# Selecting from crystals that contain hafnium by minimum direct gap

We look among 9 crystals that contain hafnium for one with a minimum direct gap of 2.09 eV, within 0.10 eV. The minimum direct gap is calculated for one candidate at a time, with PBE in CP2K. The formation energy of the candidates, from earlier calculations, is listed below.

```
candidate      structure  formation energy (eV/atom)
ZrHfTi2O8           Imm2                     -3.2275
Hf3SnO8             C2/m                     -3.0311
ZrHfTiGeO8           I-4                     -2.9022
HfTiSe4         I4_1/amd                     -0.9253
HfSeO       half-Heusler                     -1.4459
ZrHf2TiO8          P-42m                     -3.3907
ZrHf2TiS8          I-42m                     -1.3115
Hf3Si3N8            Imm2                     -1.1332
HfGe2N4           P2_1/m                     -0.4536
```

Earlier results for crystals that contain hafnium show that a higher formation energy mostly goes with a smaller minimum direct gap. This guides the choice. For HfTiSe4, the first candidate, the minimum direct gap is 0.80 eV. Since the value is too low, we try ZrHfTiGeO8. Its formation energy of -2.9022 eV/atom is lower. The result is 3.40 eV. Since the value is too high, we try HfSeO. Its formation energy of -1.4459 eV/atom is higher. The result is 0.97 eV. The search ended without a match. The results so far and the search rule place the wanted formation energy between -2.9022 eV/atom and -1.4459 eV/atom. No untried candidate falls in that range. The closest result was that of HfSeO, at 0.97 eV.